The band gap on the k-point mesh of crystals of space group P4/nmm and the search for a wanted value

Among 11 crystals of space group P4/nmm, we look for one whose band gap on the k-point mesh comes to 1.1 eV within 0.1 eV, calculating the band gap on the k-point mesh with PBE+U in VASP 6.6.1 for one candidate after another. A gap below 0.1 eV counts as zero. The table below lists the mean atomic mass, already known, for each of the candidates.

```json
[
  {"candidate": "BaScFe2O5", "mean atomic mass (u)": 41.6},
  {"candidate": "CsKCo2F8", "mean atomic mass (u)": 36.8},
  {"candidate": "NaCo2SbO4", "mean atomic mass (u)": 40.8},
  {"candidate": "Ba2VO3F", "mean atomic mass (u)": 56.1},
  {"candidate": "NaLaMnO4", "mean atomic mass (u)": 40.1},
  {"candidate": "LiCrPt2O4", "mean atomic mass (u)": 64.1},
  {"candidate": "GdCu2Sn2", "mean atomic mass (u)": 104.4},
  {"candidate": "LiVPd2O4", "mean atomic mass (u)": 41.8},
  {"candidate": "Li2NiOF2", "mean atomic mass (u)": 21.1},
  {"candidate": "LiFePd2O4", "mean atomic mass (u)": 42.5},
  {"candidate": "Li2VSiO5", "mean atomic mass (u)": 19.2}
]
```

Earlier results for crystals of space group P4/nmm show that those with a higher mean atomic mass mostly have a smaller band gap on the k-point mesh. This guides the choice among the candidates.

For the first candidate, GdCu2Sn2, the band gap on the k-point mesh is found to be 0.0 eV. The value is below the target, and the next candidate is therefore LiCrPt2O4, whose mean atomic mass of 64.1 u is lower. Its result is 0.0 eV. Since the result falls short of the target, we turn to a lower mean atomic mass and take LiFePd2O4, with 42.5 u, which gives 1.1 eV. That agrees with 1.1 eV within the tolerance, so this crystal is the one we were looking for.